### Finding the biaxial strain in its plane that gives InS (single layer) a chosen minimum direct gap

This search asks which biaxial strain in its plane gives InS (single layer) a minimum direct gap of 1.92 eV, with a tolerance of 0.03 eV. The answer comes from a series of calculations with PBEsol in VASP 6.6.1. Only 0, +0.8, +1.6 and +2.4 % are available as settings for the runs, and any answer must be chosen from among them.

A first run at 0 % gives us 2.00 eV. Since the first run sat at the edge of the available settings and its value was too high, all remaining candidates lie on one side. Of these, +1.6 % comes next, and it gives 1.72 eV. A straight line through the last two runs reaches the target at about +0.46 %. The nearest setting available is +0.8 %, and it gives 1.86 eV. The search stops at this point because the target 1.92 eV falls between the results of the neighbouring settings 0 % and +0.8 %, and both lie outside the tolerance. The closer one is +0.8 %, giving 1.86 eV. Interpolating along a straight line between the two results places the target at about +0.46 %.